Using PBEsol in VASP 6.6.1, we looked for the biaxial strain in the (0001) plane at which the refractive index of RbAu3Se2 (P-3m1) comes to 2.73, allowing a deviation of 0.01. The available runs are restricted to 0, +1.2, +2.4 and +3.6 %, and intermediate settings were not computed.

At +1.2 %, the starting point, the result is 2.69.

This is too low, and since one run does not show which way to go, we made a second run at +3.6 %, which gives 2.62.

From a straight line through the two latest points, the target should lie at about -0.2 %. The closest setting, 0 %, gives 2.73.

The target, 2.73, is thus reached within the tolerance after three runs, and the search ends.